At what biaxial strain in the (100) plane does the mean nearest-neighbour distance of GaNi5P (P4/mmm) reach 2.2843 Å, within 0.0020 Å? Calculations with HSE12 in the unnamed code answer this. Each run must use one of the listed settings. These are -1.6, -0.8, 0, +0.8 and +1.6 %.

Run one is at 0 %. It yields 2.2883 Å. Here the result is too high. It is known that stretching a crystal usually moves its atoms apart. Following this, we try −1.6 %. It yields 2.2694 Å. One side of the target is at −1.6 %, the other at 0 %. The run at −0.8 %, between them, gives 2.2804 Å. At this point the search stops. Neither −0.8 % nor 0 % is within the tolerance, although 2.2843 Å lies between their results. The two are neighbours. Closest is −0.8 %, with 2.2804 Å. Interpolating linearly gives about −0.41 % for the target.